# Substitution energy across gallium-doped crystals that contain aluminium: looking for a match

Using PBEsol in VASP, I compute the substitution energy of one candidate after another among 12 gallium-doped crystals that contain aluminium until one is at -0.42 eV to within 0.10 eV. Listing the change in volume per atom of each candidate, taken from calculations done before:

```
candidate	crystal structure	defect	change in volume (%)
AlInAsP	P3m1	Ga-doped, cell of 36 atoms	-0.050
ScAlO3	R3c	Ga-doped, cell of 40 atoms	1.203
CaAl9CoAu	P-6m2	Ga-doped, cell of 24 atoms	-0.188
Li9Al4	C2/m	Ga-doped, cell of 26 atoms	-0.966
Mg3Al2O6	R3m	Ga-doped, cell of 44 atoms	0.880
Al3Ni	Pmmm	Ga-doped, cell of 32 atoms	-0.023
Al2CS	P3m1	Ga-doped, cell of 36 atoms	0.090
YAl2Ge2	P-3m1	Ga-doped, cell of 30 atoms	0.062
V3Al3N8	R3	Ga-doped, cell of 28 atoms	0.619
TaNbAl6	C2/m	Ga-doped, cell of 24 atoms	-0.040
AlFeCo2	Heusler	Ga-doped, cell of 32 atoms	0.249
AlInP2	P-4m2	Ga-doped, cell of 32 atoms	-0.028
```

I go by a trend among gallium-doped crystals that contain aluminium: a larger change in volume per atom usually comes with a higher substitution energy.

1. For Ga-doped TaNbAl6, the first candidate, the result is 0.00 eV.
2. The result is above the target, so I picked Ga-doped CaAl9CoAu, with a smaller change in volume per atom of -0.188 %. Result: 0.10 eV.
3. With Ga-doped CaAl9CoAu the result got further from the target, so the change in volume per atom alone does not decide it. To bring the value down I chose Ga-doped Li9Al4, whose change in volume per atom of -0.966 % is smaller. Its result is -0.45 eV.

Close enough to -0.42 eV. This is the one.